We search 10 crystals of space group R3 for one with a density of 13.76 g/cm³, within 0.20 g/cm³. Each candidate is calculated separately with PET-OMat-S in UPET 0.3.1. The table lists the known mean atomic mass of every candidate.

```
candidate  mean atomic mass (u)
Mn4SiGe3                   58.2
Sn3PO4F3                   46.2
PtIr3Sn4                  155.8
AlGa2InS6                  47.4
Si3Ge3N8                   29.6
Si3Sn3N8                   39.5
AlNi2SbO6                  36.2
Al3GaO6                    24.7
Pt3TeO6                    80.9
VMnCrAlO6                  28.1
```

In crystals of space group R3, a higher density mostly goes with a higher mean atomic mass, according to earlier results. This guides the search. For Si3Sn3N8, the first candidate, the density is 5.26 g/cm³. Too low. Next is PtIr3Sn4, whose mean atomic mass is higher, at 155.8 u. The result is 13.83 g/cm³. That is the crystal we were after. The search ends.